## Searching crystals that contain lead for a crystal with the band gap I need

Among 13 crystals that contain lead, I looked for one with a band gap of 2.57 eV (within 0.10 eV), calculating the candidates one after another with SCAN in VASP 6.6.1. These calculations start from structures that had already been relaxed with PBEsol.

The mean atomic mass, known beforehand for all candidates, is given in the table below.

```
candidate             mean atomic mass (u)
Pb4TeSeS2 (C2/m)                       137
BaTi2PbO6 (Pmm2)                        54
TaNbPb2S4 (P-6m2)                      102
MgPbO3 (R3c)                            56
CaHf2PbO6 (Pmm2)                        70
SnPbSe2 (P4/mmm)                       121
Zr2HfTiPb4O12 (Amm2)                    71
MnCdFePb (P4mm)                        108
SrHfTiPbO6 (I-4)                        62
SrMnPb2 (P4/nmm)                       139
CsPbI2Br (Pmmm)                        135
BaSrPb2O6 (Imm2)                        74
Hf2Si3PbN8 (C2)                         54
```

In earlier results for crystals that contain lead, those with a higher mean atomic mass have mostly had a smaller band gap, and this guides the choice here.

The first candidate is SrHfTiPbO6, and its band gap comes out at 2.99 eV. That is too high, so the next candidate should have a mean atomic mass that is higher: BaSrPb2O6, with 74 u. It gives 0.46 eV. A straight line through the last two results puts the target at a mean atomic mass of about 64 u. Of the remaining candidates, CaHf2PbO6 comes closest at 70 u, and it gives 3.63 eV. As the result lies above the target, the search continues with Zr2HfTiPb4O12, where the mean atomic mass is higher at 71 u, and obtains 2.59 eV. This is the one we were after, which ends the search after four runs.